Search over pressure for a target isotopically pure lattice thermal conductivity at 300 K in GaCuO2 (R-3m)

This search looks for the pressure at which GaCuO2 (R-3m) has an isotopically pure lattice thermal conductivity at 300 K of 21.2 W/(m K), within 0.2 W/(m K). Each run uses PET-OMAD-S in UPET. Runs are available only at 0, 2.5, 5 and 10 GPa.

The first setting is 5 GPa. It gives 18.3 W/(m K). The result is too low. To learn the direction, a second run is made at 2.5 GPa. It gives 17.2 W/(m K). From a straight line through the last two runs, the target lies at about 11.6 GPa. At 10 GPa, the nearest setting, the result is 21.3 W/(m K). This value lies close enough to the target of 21.2 W/(m K). The search is complete.